Search over biaxial strain in the (010) plane for a chosen minimum direct gap of In4AsP3 (Cm)

The target was a minimum direct gap of 0.849 eV for In4AsP3 (Cm), within 0.005 eV, reached by varying the biaxial strain in the (010) plane. The calculations used r2SCAN in GPAW. Before these calculations, the structures were relaxed with PBEsol. Runs were possible only at -1, -0.5, 0, +0.5 and +1 %.

Run 1 was made at −0.5 % and gave 0.840 eV.

Since the result was too low and the direction was not yet known, a run at −1 % was added. It returned 0.852 eV. This was within the tolerance, and the search for 0.849 eV ended after two runs.